For Cs2Te3 (Cmc2_1), which share of Cs replaced by Ba gives a lattice parameter c of 8.736 Å within 0.010 Å? Calculations with PET-MAD-S 1.6 in UPET 0.3.1 decide. Given: calculations can be carried out at 0, 8.33, 12.5 and 25 % and at no intermediate or further setting.

First result, at 8.33 %, is 8.645 Å.
The result falls short of the target. To find the direction, a second run is made at 25 %, giving 8.433 Å.
By a straight line through the last two points, the target lies at about 1.2 %. Next run at 0 %, the nearest possible setting, gives 8.730 Å.
That meets the target of 8.736 Å within the tolerance, so no further run is needed.